Using LAMMPS with Stillinger-Weber, we look for the biaxial strain in the (10-10) plane at which the in-plane stress of Cd5SeS4 (R3m) comes to −1.016 GPa, to within 0.200 GPa. Runs are possible only at -1.6, -0.8, +0.8 and +1.6 %.

Starting at −1.6 % yields −2.137 GPa.

Next is −0.8 %, chosen because more stretching needs more tensile stress and the value so far is too low. It gives −1.051 GPa.

This falls within the tolerance, so the search for −1.016 GPa ends with two runs.